For Mg2C3 (Pnnm), the biaxial strain in the (001) plane is sought at which the electronic permittivity equals 5.724 within a tolerance of 0.004. The electronic permittivity is calculated with PBEsol using the unnamed plane-wave code. Calculations are available only at -3.6, -2.4, -1.2 and 0 %.

Starting at 0 %, the calculation gives 5.637.

A value that is too low at the very edge of the range leaves only one direction open. Accordingly, -2.4 % is tried next, with a result of 5.678.

The change was in the right direction, though insufficient. Continuing further, a run at -3.6 % gives 5.721.

This lies within the tolerance, and no further runs are required.